We want to find the pressure at which the lattice parameter a of Ti2Ta3NbC6 (C2) reaches 5.40 Å, within 0.01 Å. To answer this, we run calculations with PBE in VASP 6.6.1. Only the settings 0, 5, 10 and 20 GPa are open to us for calculations.

The search starts at 0 GPa, where the result is 5.43 Å.

So far the result is too high. We know that pressure usually shortens the lattice parameters. This points to 5 GPa, which yields 5.40 Å. The search stops here, with two runs in total, because this value matches 5.40 Å closely enough.